A search over isotropic strain for a chosen volume per atom of CaO (rock salt)

To find the isotropic strain at which CaO (rock salt) had a volume per atom of 14.3 Å³, within 0.1 Å³, a series of PBE calculations was run in the unnamed code. Runs could be performed only at -3, -2, -1.5, 0, +0.5, +2.5 and +3 %.

The search began at 0 %, which gave 14.1 Å³. The value so far was too low. Since a stretched lattice has more volume per atom, the next run used +3 %, which gave 15.4 Å³. A straight line through the last two runs reached the target at about +0.46 %. The nearest available setting was +0.5 %, which gave 14.3 Å³. Since this fell within the tolerance, the search stopped after three runs.